### Tuning the mean nearest-neighbour distance of CdF2 (rutile) by adjusting the biaxial strain in the (001) plane

This search looks for the biaxial strain in the (001) plane that brings the mean nearest-neighbour distance of CdF2 (rutile) to 2.1944 Å, with a tolerance of 0.0030 Å, using PET-MAD-S 1.6 calculations run in UPET. We were able to run the calculations at -2.4, -1.2, 0, +1.2 and +2.4 %, and at no other settings.

Starting at +2.4 %, we obtain 2.2412 Å. With the value too high, the choice of the next setting follows from the fact that stretching a crystal usually moves its atoms apart. Accordingly, 0 % is tried next, and it yields 2.2121 Å.

From a straight line through the latest two values, the target falls at roughly -1.5 %. Running the nearest setting, -1.2 %, gives 2.1939 Å. The search is therefore complete after three runs.